Among 16 crystals of space group P2_1/c, I searched for one whose band gap is 1.928 eV to within 0.200 eV. Each candidate was calculated separately with PBE in CP2K 2026.2. For each candidate, the formation energy from earlier calculations is as follows.

| candidate | formation energy (eV/atom) |
|---|---|
| ScAl2GaO6 | -2.63 |
| SnPO3 | -1.67 |
| SrSiN2 | -1.21 |
| ZnP2 | -0.29 |
| PdBi | -0.23 |
| Pb2O3 | -0.86 |
| RbPH2O4 | -1.81 |
| Ca2ScVO6 | -2.88 |
| CdGeN2 | 0.11 |
| ZrHfO4 | -3.49 |
| SnSiO4 | -1.91 |
| LaScAl2O6 | -3.04 |
| TiIrO4 | -1.72 |
| CdNiSb4 | 0.02 |
| CaLa2TiO6 | -3.24 |
| CoSb2 | -0.06 |

Earlier results for crystals of space group P2_1/c link the two properties: a higher formation energy mostly means a smaller band gap. I pick the candidate accordingly.

Starting candidate: PdBi, result 0.000 eV. The result is below the target. Next came SnPO3, with a lower formation energy of -1.67 eV/atom, which gave 3.815 eV. From a straight line through the last two results, the target lies at a formation energy of about -0.96 eV/atom. The run for Pb2O3, the nearest remaining candidate at -0.86 eV/atom, gave 0.983 eV. A straight line through the last two results puts the target at a formation energy of about -1.13 eV/atom. Of the remaining candidates, SrSiN2 comes nearest (-1.21 eV/atom), and it gave 2.946 eV. The search closes without a match. Judging by the guiding rule and what I have computed so far, the formation energy of the wanted crystal should be between -1.21 eV/atom and -0.86 eV/atom. Among the candidates I have not yet tried, none lies in this window. The nearest value I obtained was Pb2O3's, at 0.983 eV.